## Finding the pressure that gives ZrHfC2 (R-3m) the required volume per atom

This search finds the pressure that brings the volume per atom of ZrHfC2 (R-3m) to 12.661 Å³, with a tolerance of 0.030 Å³. All runs were done with PBE in VASP. Only the settings 0, 2.5, 5 and 10 GPa can be used here, so any value in between has to be judged from these runs.

A first calculation at 0 GPa returns 12.803 Å³. The current value is too high, and pressure lowers the volume per atom. This points to 2.5 GPa as the next setting. The run gives 12.667 Å³. That meets the target within the tolerance, which ends the search after two runs.